For GaIn3SbAs3 (Pm), the biaxial strain in the (001) plane is sought that yields a volume per atom of 29.27 Å³, with a tolerance of 0.04 Å³. Answers are obtained from PET-OMat-S calculations carried out with UPET. In the present work, only the settings -2.25, -1.5, -0.75 and 0 % were accessible to calculation.

An initial calculation at 0 % yields 29.82 Å³. The value obtained so far is too high. Since stretching a crystal usually gives it more volume, the next run used -0.75 %, which gave 29.52 Å³. The straight line through the preceding two runs meets the target at roughly -1.37 %. At the nearest available setting, -1.5 %, the result is 29.25 Å³. This value lies within the tolerance, and the search therefore ends after three runs.